The aim here is to find the biaxial strain in the (0001) plane at which Zn2SeS (P3m1) has an in-plane stress of −2.50 GPa, give or take 0.20 GPa, using calculations with LDA in VASP. Only certain settings are open to the calculations here, namely -1.5, -0.75, +0.75 and +1.5 %.

Starting at +1.5 %, we obtain 2.21 GPa. At this point the value is too high. It is well established that more stretching needs more tensile stress, so −0.75 % is the sensible next step. It gives −1.18 GPa.

The linear estimate from the two latest runs is about −1.63 %. Running at −1.5 %, the nearest possible setting, gives −2.41 GPa. The result is within the tolerance, so the search finishes after three runs.

The table below lists every calculation described above, in the order in which it was carried out.

| strain (%) | in-plane stress (GPa) |
|---|---|
| 1.5 | 2.21 |
| −0.75 | −1.18 |
| −1.5 | −2.41 |